**Tuning the lattice parameter a of CsF (rock salt) through the share of Cs replaced by K**

The goal is to find the share of Cs replaced by K at which the lattice parameter a of CsF (rock salt) comes to 5.375 Å, give or take 0.050 Å. The tool for this is PET-MAD-S 1.6+D3(BJ), run in UPET. The calculations could be run only at 0, 12.5, 50, 75 and 100 %.

A first run at 100 % returns 5.288 Å.

The first result, from an end of the range, was too low. All remaining settings lie on one side of it. The next choice is 50 %. That run returns 5.704 Å.

The target is caught between 50 % and 100 %. So we run at 75 %, inside that range. It yields 5.521 Å.

The search ends without a match. Settings 75 % and 100 % are neighbours, and the target of 5.375 Å lies between their results. Neither result is within the tolerance, though. The closer of the two is 100 %, at 5.288 Å. A straight line between them would reach the target at about 91 %.